Exercise: which of 12 films with (010) faces has an electron affinity of 4.17 eV, within 0.08 eV? The electron affinity is calculated with PBE+D3(BJ) in CP2K 2026.2, one candidate at a time. Before these calculations, the structures had been relaxed with PBE.

From earlier calculations, each candidate has a known band gap. The table gives them.

```
candidate         crystal structure    film  band gap (eV)
Al2Ga2InAs5(010)                 Cm   8.2 Å            1.2
Al3Ga2Sb5(010)                   Cm   4.4 Å            1.3
SiO2(010)                        Cc   8.8 Å            1.6
Mg2ZnO3(010)                   C2/m   4.5 Å            0.8
CdHg4TeSe4(010)                Imm2   6.7 Å            0.6
Mg3ZnO4(010)                   C2/m   7.6 Å            1.2
Ga3AlAs4(010)                    Cm   8.1 Å            1.4
MgSiN2(010)                  Pna2_1  13.0 Å            3.0
La4S5O(010)                      Cm   8.6 Å            2.3
Mg3Zn2O5(010)                  Immm   6.4 Å            2.3
Ga4InSb2As3(010)               Imm2   8.5 Å            0.4
GaIn2AsP2(010)                 Imm2   8.3 Å            0.9
```

What do earlier results tell us? For films with (010) faces, the electron affinity is mostly smaller when the band gap is larger. We pick candidates with this in mind. The search begins with MgSiN2(010), which gives 2.60 eV. Too low. We move to a smaller band gap and choose Ga3AlAs4(010) (1.4 eV). This gives 3.85 eV. A linear estimate from the last two results gives a band gap of about 1.0 eV. Among the crystals left, GaIn2AsP2(010) is nearest, at 0.9 eV. There we get 4.08 eV. By a linear estimate, the target needs a band gap of about 0.7 eV. The nearest crystal left is CdHg4TeSe4(010), with 0.6 eV. Its value is 4.52 eV. A straight line through the last two results puts the target at a band gap of about 0.8 eV. Of the crystals left, Mg2ZnO3(010) comes nearest, with 0.8 eV. It gives 4.17 eV. This is the crystal sought. We found it after five runs.